## Biaxial strain in the (001) plane required for a target minimum direct gap in Ta3NbO10 (Amm2)

The question was at which biaxial strain in the (001) plane the minimum direct gap of Ta3NbO10 (Amm2) reached 3.12 eV, within 0.01 eV. It was answered with PBE calculations in CP2K 2026.2. The geometries used here came from an earlier relaxation with PBEsol. Runs were available for -3.6, -2.4, -1.2 and 0 %, and only for these.

At 0 %, the starting point, the result was 2.82 eV. With the first run at the end of the range and its value too low, only one direction was left to search. The run at −2.4 % followed and returned 3.09 eV. The step had been in the right direction but too short. The next run, at −3.6 %, went further and gave 3.12 eV. This was within the tolerance, and the search ended after three runs.